**Crystals of space group P6_3/mmc: selection by minimum optical phonon frequency**

Which of 12 crystals of space group P6_3/mmc has a minimum optical phonon frequency of 152.2 cm⁻¹, within 2.0 cm⁻¹? To answer this, the minimum optical phonon frequency is calculated for one candidate at a time with PBEsol in GPAW 26.7.0. For each candidate, the mean nearest-neighbour distance is known from earlier calculations and is given here.

```json
[
  {"candidate": "Na2CdSn", "mean nearest-neighbour distance (Å)": 3.0750},
  {"candidate": "Ba", "mean nearest-neighbour distance (Å)": 4.3594},
  {"candidate": "Na3P", "mean nearest-neighbour distance (Å)": 2.8685},
  {"candidate": "Na3Sb", "mean nearest-neighbour distance (Å)": 3.1019},
  {"candidate": "PbSe", "mean nearest-neighbour distance (Å)": 2.9521},
  {"candidate": "LaLuO3", "mean nearest-neighbour distance (Å)": 2.2137},
  {"candidate": "Na3Bi", "mean nearest-neighbour distance (Å)": 3.1630},
  {"candidate": "ReB2", "mean nearest-neighbour distance (Å)": 1.9517},
  {"candidate": "Na3As", "mean nearest-neighbour distance (Å)": 2.9383},
  {"candidate": "RbYTe2", "mean nearest-neighbour distance (Å)": 3.1991},
  {"candidate": "Na2MgSn", "mean nearest-neighbour distance (Å)": 3.0877},
  {"candidate": "LiNbS2", "mean nearest-neighbour distance (Å)": 2.4913}
]
```

Among crystals of space group P6_3/mmc, a larger mean nearest-neighbour distance has mostly gone with a lower minimum optical phonon frequency in earlier results. The choice of candidate follows this.

Calculation begins with Na2MgSn, which gives 47.7 cm⁻¹.

This is too low, so a crystal with a smaller mean nearest-neighbour distance comes next: ReB2, whose mean nearest-neighbour distance is 1.9517 Å. It gives 153.0 cm⁻¹.

This crystal is therefore the one sought, and the search ends.